## Screening crystals that contain cadmium for a chosen value of the band gap

Using PBE0@PBE in GPAW 26.7.0, we calculate the band gap of 11 crystals that contain cadmium one at a time until one comes to 2.697 eV, within 0.030 eV. The geometries used here come from an earlier relaxation with PBEsol. We already have the mean atomic mass for all candidates. These values are listed here.

```
candidate,mean atomic mass (u)
Be3CdTe4 (Cm),81.23
BeCdSeS (P3m1),58.11
MgCdHgS3 (P3m1),72.25
ZnCdSe2 (P3m1),83.93
ZnCdTe2 (P3m1),108.25
Zn3CdTe2S2 (Cmm2),78.48
Y2CdSe4 (P-6m2),86.59
Mg2ZnCdTe4 (P3m1),92.10
MgZn2CdO4 (Amm2),41.43
Sr2CdTeO6 (C2/m),51.12
ZnCd3Se4 (P3m1),89.81
```

Among crystals that contain cadmium, a higher mean atomic mass has mostly gone together with a smaller band gap in earlier results, and we use this to choose.

The first candidate is Sr2CdTeO6, with a band gap of 3.964 eV. Too high. The next candidate, Mg2ZnCdTe4, has a higher mean atomic mass (92.10 u) and gives 2.677 eV. This is the crystal we were looking for, and the search ends here.